This search looks for the biaxial strain in its plane at which the film height of As4P3I3 (single layer) comes to 5.93 Å, to within 0.01 Å. PBE calculations, run in VASP. Only 0, +1, +2 and +4 % are open for calculation.

At +1 % the result is 6.08 Å. The value is above target. To find the direction, a second run at +2 % gives 6.03 Å.

Drawing a line through the last two results gives about +4.0 %. At +4 % the result is 5.93 Å. Close enough to the target of 5.93 Å. Search finished.